# Selecting from crystals of space group Pm that contain phosphorus by minimum direct gap

Aim: among 9 crystals of space group Pm that contain phosphorus, find one with a minimum direct gap of 0.291 eV, within 0.050 eV. Candidates are calculated one by one with PBE in CP2K. Listed below, the mean atomic mass of every candidate, known beforehand.

```
candidate    mean atomic mass (u)
Ga2In4AsP5                  69.04
Al8As7P                     48.21
AlGa2InP4                   50.64
AlIn3As2P2                  72.90
Ta2NbPO10                   46.13
AlGaSbP                     62.36
Al12SbAs9P2                 49.24
Ga8As7P                     69.58
Ga5InAs4P2                  68.76
```

For crystals of space group Pm that contain phosphorus, mean atomic mass and minimum direct gap have mostly moved in opposite directions in earlier results: a higher mean atomic mass, a smaller minimum direct gap. Candidates are picked accordingly.

For Al8As7P, calculated first, the result is 1.487 eV.

The result is too high. The next candidate is Ga8As7P, with a higher mean atomic mass of 69.58 u. It gives 0.247 eV.

This crystal meets the target within tolerance, found after two runs. End of search.